## H4C5 (P2_1/c): setting the lattice parameter a by adjusting the pressure

You wanted to know what pressure brings the lattice parameter a of H4C5 (P2_1/c) to 7.46 Å, give or take 0.01 Å. I ran r2SCAN+D3(BJ) calculations in the unnamed plane-wave code to find out. The set-up only allows runs at 0, 0.5, 1 and 1.5 GPa, so I can't check any intermediate values.

I started at 0 GPa, which gave 7.73 Å.

So far the value had come out too high. As pressure usually shortens the lattice parameters, the sensible next step was 0.5 GPa, and that run gave 7.62 Å.

Drawing a straight line through the last two results gives about 1.23 GPa for the target. The closest setting I could use was 1 GPa, and there the result was 7.54 Å.

A linear estimate from the last two points puts the target at roughly 1.50 GPa, so the next run was at 1.5 GPa, the closest available setting, giving 7.46 Å.

That falls within the tolerance, so no further runs were needed.